The question addressed is which biaxial strain in the (110) plane gives SrCaTa2O6 (I-42m) a density of 7.278 g/cm³ to within 0.030 g/cm³. The answer comes from a series of MACE-MPA-0 calculations in MACE 0.3.16. Calculations are limited to a fixed set of settings, namely -1.5, 0, +1.5 and +3 %.

The initial run is made at 0 % and returns 7.486 g/cm³. The latest result is too high. The next setting is taken from the side indicated by the fact that stretching a crystal usually lowers its density, so the search proceeds to +3 %, where the value is 7.184 g/cm³. A straight line through the last two runs reaches the target at about +2.1 %. The nearest available setting is +1.5 %, which gives 7.335 g/cm³. No available setting meets the tolerance. The target of 7.278 g/cm³ lies between the results of the neighbouring settings +1.5 % and +3 %, but both miss it by too much. Of the two, +1.5 % comes closest with 7.335 g/cm³, and linear interpolation places the target at roughly +2.1 %.

All of these runs are collected in the following table, in the sequence in which they were carried out.

| strain (%) | density (g/cm³) |
|---|---|
| 0 | 7.486 |
| 3 | 7.184 |
| 1.5 | 7.335 |